For PbTiO3 (P4mm), the pressure is sought at which the volume per atom equals 11.3 Å³ within a tolerance of 0.1 Å³. The calculations use PBEsol in Quantum ESPRESSO. At settings other than 0, 5, 10 and 15 GPa, no runs could be done.

Starting at 0 GPa, one obtains 12.7 Å³.

The current result is too high, and pressure lowers the volume per atom. This fixes the side on which the next setting is chosen. At 5 GPa the calculation gives 11.9 Å³.

By a linear estimate based on the last two runs, the target lies at about 8.8 GPa. The next run is therefore at 10 GPa, with the result 11.6 Å³.

A straight line through the last two runs reaches the target at about 15.0 GPa. The nearest available setting is 15 GPa, which gives 11.3 Å³.

This lies within the tolerance, and the search ends after four runs.